Which of these 10 films with (10-10) faces has a surface energy of 2.6 J/m², within 0.1 J/m²? I calculated the surface energy with PET-OMat-S in UPET 0.3.1, one candidate at a time.

The table below gives the mean nearest-neighbour distance of each candidate, taken from earlier calculations.

| candidate | crystal structure | film | mean nearest-neighbour distance (Å) |
|---|---|---|---|
| Ta2AlC(10-10) | P6_3/mmc | 10.6 Å | 2.3056 |
| IrSn(10-10) | NiAs type | 6.9 Å | 2.6391 |
| GeSn2C(10-10) | P6_3mc | 13.5 Å | 2.3387 |
| VMoN2(10-10) | P6_3/mmc | 12.1 Å | 2.0629 |
| FeCo2Si6(10-10) | P-3m1 | 9.8 Å | 2.2927 |
| NiCu(10-10) | R-3m | 6.4 Å | 2.4372 |
| ZrHf2CN2(10-10) | P-3m1 | 8.4 Å | 2.1441 |
| Ta5NbN6(10-10) | P-62m | 9.0 Å | 2.0455 |
| Al3Pt2(10-10) | P-3m1 | 7.3 Å | 2.4887 |
| CaCdPb(10-10) | P-62m | 20.0 Å | 3.1272 |

Among films with (10-10) faces, a larger mean nearest-neighbour distance has mostly gone with a lower surface energy in earlier results, so I let that guide which candidate to try.

The first candidate is Ta5NbN6(10-10), and its surface energy comes out as 2.8 J/m². Since the result is above the target, I picked ZrHf2CN2(10-10), with a larger mean nearest-neighbour distance of 2.1441 Å. Its result is 2.5 J/m². This is the crystal I was looking for, so the search ends here.